### Screening crystals that contain silicon for a given formation energy

The aim is to find, among 9 crystals that contain silicon, one whose formation energy equals -0.278 eV/atom within 0.050 eV/atom. Candidates are calculated one at a time with MACE-MPA-0, using MACE 0.3.16. Earlier calculations give the volume per atom for every candidate, as listed in the following table.

| candidate | volume per atom (Å³) |
|---|---|
| ZrHfCo4Si4 (C2/m) | 13.53 |
| Mg4SiGe2SnN8 (P1) | 12.39 |
| TaSi3Ge2C2 (Cm) | 14.26 |
| Si7Ge3C4 (Imm2) | 14.25 |
| Ni2Si3Ge (Pn-3m) | 14.12 |
| AuSiAs (half-Heusler) | 20.16 |
| Si2GePb2C3 (Fmm2) | 16.59 |
| AlSi2O6 (C222) | 15.26 |
| CdSiN2 (R-3m) | 16.09 |

Among crystals that contain silicon, a larger volume per atom mostly goes with a higher formation energy, according to earlier results. The search uses this trend.

The calculation begins with Si2GePb2C3 and yields 0.596 eV/atom. The value is too high. We therefore turn to TaSi3Ge2C2, whose volume per atom is smaller at 14.26 Å³, and obtain 0.130 eV/atom. Being above the target, the result calls for a smaller volume per atom. The next candidate, ZrHfCo4Si4 at 13.53 Å³, gives -0.786 eV/atom. The linear estimate from the last two results places the target near a volume per atom of 13.93 Å³. The closest remaining candidate is Ni2Si3Ge, at 14.12 Å³, which yields -0.275 eV/atom. The search is thus complete after four runs, with this crystal as the result.